**Finding a given volume per atom among crystals that contain germanium**

I looked for a crystal among 12 crystals that contain germanium with a volume per atom of 22.84 Å³ within 0.90 Å³, calculating one candidate at a time with LDA in SIESTA. Each candidate's mean atomic mass is known beforehand and listed here.

| candidate | mean atomic mass (u) |
|---|---|
| Ge3C2 (R3m) | 48 |
| ScGaGe2Te5 (P3m1) | 100 |
| Ge3Sn (P-3m1) | 84 |
| Mg4SiGe (P4/mmm) | 33 |
| GeSnPb2 (P3m1) | 151 |
| Ti3Ge2SnC2 (P3m1) | 54 |
| Zn2GeSnO6 (C2/m) | 42 |
| GeSiC2 (Pmm2) | 31 |
| GePb9 (R3m) | 194 |
| Ge7Sn (P3m1) | 78 |
| GeSnSeS (Pm) | 76 |
| PtGe (NiAs type) | 134 |

Among crystals that contain germanium, a higher mean atomic mass has mostly gone with a larger volume per atom in earlier results. That guided the choice here. First candidate: Ge3Sn, giving 25.47 Å³. Since the value is too high, the next choice is GeSnSeS, whose mean atomic mass is lower at 76 u. The result is 22.71 Å³. That meets the target of 22.84 Å³, and the search stops after two runs.